We want to find the biaxial strain in the (001) plane at which the mean nearest-neighbour distance of AlGaS3 (Cc) reaches 2.2349 Å, within 0.0006 Å. To answer this, we run r2SCAN calculations in VASP 6.6.1. Keep in mind that runs are possible at -1.5, -0.75, 0, +0.75 and +1.5 % and at no other settings.

A first run at 0 % gives a value of 2.2295 Å.

We know that stretching a crystal usually moves its atoms apart. With the current value too low, this points to +1.5 % as the next setting, and the run there gives 2.2346 Å.

With this, the target of 2.2349 Å is met within the tolerance, and we stop.